Searching crystals that contain indium for a target mean nearest-neighbour distance

Which of these 13 crystals that contain indium reaches a mean nearest-neighbour distance of 2.628 Å, to within 0.030 Å? To find out, we run PBEsol+D3 calculations in GPAW 26.7.0, one crystal after another. For every candidate the mean atomic mass is known in advance, as shown here.

| candidate | structure | mean atomic mass (u) |
|---|---|---|
| GaInAsP | P3m1 | 72.6 |
| InAs | zinc blende | 94.9 |
| AlGaIn2N4 | Pm | 47.8 |
| GaIn3P4 | P-43m | 67.3 |
| InCuO2 | P6_3/mmc | 52.6 |
| In2BiP | P-4m2 | 117.4 |
| GaInAsP | I2_12_12_1 | 72.6 |
| In2O3 | R-3c | 55.5 |
| In2BAsP2 | Imm2 | 62.9 |
| Ga3InP4 | P-43m | 56.0 |
| AlGaInSb3 | P3m1 | 96.1 |
| GaIn5Se5S | P3m1 | 89.2 |
| AlIn3O6 | R3 | 46.7 |

In earlier results for crystals that contain indium, the mean nearest-neighbour distance was mostly larger where the mean atomic mass was higher. We use that to pick the next candidate.

To begin, we calculate GaInAsP (I2_12_12_1) and obtain 2.439 Å.

The result is below the target. Next is GaIn5Se5S, whose mean atomic mass is higher at 89.2 u, and it comes out at 2.578 Å.

From the last two results, a linear estimate gives a mean atomic mass of about 95.2 u. InAs, at 94.9 u, is the closest remaining candidate, and the calculation gives 2.616 Å.

The result lies within the tolerance, which makes this crystal the answer.